Among 16 crystals that contain sulfur, find one with a band gap of 2.296 eV to within 0.100 eV. Each candidate needs its own AM05 calculation in ABINIT. The calculations used structures already relaxed with a different method, PBEsol. The known values of mean atomic mass for the candidates are as follows.

| candidate | mean atomic mass (u) |
|---|---|
| HgPbSeS (P3m1) | 130 |
| LaAgSO (P3m1) | 74 |
| Li2S (antifluorite) | 15 |
| GeBi2S4 (I-4m2) | 88 |
| Cs4SeS4 (P-43m) | 82 |
| Na4SeS (P4/mmm) | 34 |
| AlInS2 (Pmn2_1) | 51 |
| Sc2ZrAs2SeS (Pmmm) | 63 |
| PbS (rock salt) | 120 |
| MgSiS3 (Cc) | 30 |
| Zn3CdTeS3 (P3m1) | 67 |
| AlS (Pnnm) | 30 |
| Mg2SeS (P4/mmm) | 40 |
| ZnS (wurtzite) | 49 |
| MgZn2CdSeS3 (Cm) | 55 |
| Sc2ZrAs2S2 (Pmmm) | 56 |

For crystals that contain sulfur, earlier results link mean atomic mass and band gap. Where the mean atomic mass is higher, the band gap is mostly smaller. That steers the search. First up is AlInS2, with a result of 1.704 eV. That is too low. So we pick a crystal with a lower mean atomic mass: Na4SeS, whose mean atomic mass is 34 u. It gives 2.313 eV. That is the crystal we wanted. It took two runs.